Biaxial strain in the (11-20) plane and the in-plane stress of CsClO3 (R3m): locating a target value

The task is to find the biaxial strain in the (11-20) plane at which CsClO3 (R3m) has an in-plane stress of 0.30 GPa. A deviation of 0.04 GPa is allowed. Each run is a calculation with PBE+D3(BJ), done in CP2K. The runs can be done at -1.5, -0.75, +0.75 and +1.5 %. No other settings are possible.

The first setting is -0.75 %. The value there is -0.23 GPa. We have a value that is too low. It is known that more stretching needs more tensile stress. This points to +0.75 % as the next setting. That run gives 0.22 GPa. The last step went the right way, but not far enough. So the next run is at +1.5 %, further on. It gives 0.41 GPa. The answer is that no available setting works. The target 0.30 GPa lies between the results of the neighbours +0.75 % and +1.5 %, and both are outside the tolerance. The closest is +0.75 %, giving 0.22 GPa. A straight line through the two results reaches the target near +1.07 %.